Which of 16 crystals that contain aluminium has a band gap of 5.0 eV, within 0.2 eV? The band gap is calculated with PBE+D3 in SIESTA, one candidate at a time. All geometries come from an earlier relaxation with PBEsol. Each candidate's mean atomic mass, known beforehand, is given below.

```json
[
  {"candidate": "Al3As2P", "structure": "P3m1", "mean atomic mass (u)": 43.6},
  {"candidate": "Al3In2As5", "structure": "C2", "mean atomic mass (u)": 68.5},
  {"candidate": "Al3AsP2", "structure": "P3m1", "mean atomic mass (u)": 36.3},
  {"candidate": "AlGa3O6", "structure": "Cm", "mean atomic mass (u)": 33.2},
  {"candidate": "Al2GaInO6", "structure": "Cm", "mean atomic mass (u)": 33.5},
  {"candidate": "Al3Ga2As3P2", "structure": "Imm2", "mean atomic mass (u)": 50.7},
  {"candidate": "LaAlO3", "structure": "R-3c", "mean atomic mass (u)": 42.8},
  {"candidate": "Al3InSb2As2", "structure": "C2", "mean atomic mass (u)": 73.6},
  {"candidate": "Al3In2As4P", "structure": "Imm2", "mean atomic mass (u)": 64.1},
  {"candidate": "Al2SiO5", "structure": "Pnma", "mean atomic mass (u)": 20.3},
  {"candidate": "AlGaO3", "structure": "Cm", "mean atomic mass (u)": 28.9},
  {"candidate": "AlGaIn2As4", "structure": "I-4", "mean atomic mass (u)": 78.3},
  {"candidate": "Al6GaBAs8", "structure": "P3m1", "mean atomic mass (u)": 52.6},
  {"candidate": "Al3Ga2SbAs4", "structure": "R3m", "mean atomic mass (u)": 64.2},
  {"candidate": "AlGaInSb3", "structure": "P3m1", "mean atomic mass (u)": 96.1},
  {"candidate": "AlGa2InO6", "structure": "R3", "mean atomic mass (u)": 37.7}
]
```

In earlier results for crystals that contain aluminium, mean atomic mass and band gap mostly move in opposite directions. A candidate with a higher mean atomic mass is therefore expected to have a smaller band gap.

The first candidate is Al3Ga2SbAs4, with a band gap of 0.3 eV. The result falls short of the target, so a crystal with a lower mean atomic mass follows. Al2SiO5, with 20.3 u, gives 5.1 eV. That matches 5.0 eV within the tolerance. The search stops after two runs.